### Strain along [100] under uniaxial stress as a route to a target transverse strain in NaYC2O6 (C2)

Task: find the strain along [100] under uniaxial stress that gives NaYC2O6 (C2) a transverse strain of 0.38 %, within 0.04 %. The answer comes from MACE-MPA-0 calculations done in MACE. Only -1.6, -0.8, +0.8 and +1.6 % are possible as settings for the runs.

At -0.8 %, the first value is 0.19 %.

The current result is too low, and a crystal that is stretched in one direction usually shrinks across it. The search therefore continues with -1.6 %, which gives 0.38 %. This is within the tolerance. The search is complete.